**Tuning the minimum direct gap of Sn2SO (single layer) by biaxial strain in its plane**

For Sn2SO (single layer), we look for the biaxial strain in its plane that brings the minimum direct gap to 2.232 eV, allowing a tolerance of 0.020 eV. Each run is a calculation with HSE06@PBE in GPAW 26.7.0. The geometry of each crystal comes from an earlier relaxation with PBEsol. It is worth stating the constraint explicitly: the only settings available for runs are -2, -1, 0, +1 and +2 %.

The first calculation is done at +2 %. It gives 2.326 eV. With the first run at one end of the range and its value too high, there is only one direction left to search. +1 % comes next and yields 2.228 eV. That meets the tolerance, and we can stop after two runs.